# In-plane stress of FeNiPdPt (P4/mmm) as a function of biaxial strain in the (001) plane

Target: in-plane stress of FeNiPdPt (P4/mmm) equal to 2.4 GPa ± 0.3 GPa, varying the biaxial strain in the (001) plane. Method: EAM, run in LAMMPS. Runs can be performed at -2.4, -1.2, +1.2 and +2.4 %, and at no other setting.

Starting at +1.2 %, the result is 1.5 GPa.

It is known that more stretching needs more tensile stress. With the present value too low, the next run uses +2.4 % and gives 2.5 GPa. The deviation from 2.4 GPa is within the tolerance. The search is complete after two runs.